Which of these 12 films that contain antimony has a work function of 2.8 eV, give or take 0.1 eV? We go through them one by one, computing the work function with PBEsol in Quantum ESPRESSO 7.5.

To start with, this is the mean nearest-neighbour distance of each candidate from earlier calculations:

| candidate | crystal structure | film | mean nearest-neighbour distance (Å) |
|---|---|---|---|
| Na2LiSbO4(11-20) | P-6m2 | 9.0 Å | 1.993 |
| Al3SbAs2(010) | Imm2 | 6.2 Å | 2.489 |
| CuAuSb2(10-10) | P-3m1 | 7.4 Å | 2.620 |
| ZrHfRu2Sb2(11-20) | R3m | 4.4 Å | 2.483 |
| NaZnSb(100) | P4/nmm | 11.0 Å | 2.820 |
| AlIn2SbP2(010) | Imm2 | 6.3 Å | 2.529 |
| YSb(001) | rock salt | 18.4 Å | 3.029 |
| CoNiSbAs(11-20) | P3m1 | 5.6 Å | 2.338 |
| La2Sb(100) | I4/mmm | 6.9 Å | 3.256 |
| NiCuSb2(11-20) | P-3m1 | 4.0 Å | 2.467 |
| Ca3Co6Sb2As4(101) | – | 11 Å, Sb at the surface | 2.419 |
| SrAl2InSb(11-20) | P3m1 | 6.8 Å | 2.878 |

So, going by earlier results for films that contain antimony, a larger mean nearest-neighbour distance mostly means a smaller work function, and that is how the candidate is chosen. We start with YSb(001), and its work function comes out as 4.2 eV. The result is too high, so a crystal with a larger mean nearest-neighbour distance comes next: La2Sb(100), with a mean nearest-neighbour distance of 3.256 Å. It gives 2.8 eV. So the search stops here, since this crystal is the one we were after, found after two runs.